Data on Al2CuIr (P4/mmm): pressure and the resulting lattice parameter c

At which pressure does the lattice parameter c of Al2CuIr (P4/mmm) come to 5.977 Å, within 0.005 Å? Calculations with LAK in VASP are used to answer this. Calculations are available only at the following settings: 0, 2, 4 and 8 GPa.

The search begins at 0 GPa, which gives 6.034 Å. Because pressure usually shortens the lattice parameters, a value that is too high points the search towards 4 GPa, where the result is 5.980 Å. This value is acceptable, being within the tolerance, and the search concludes with two runs in all.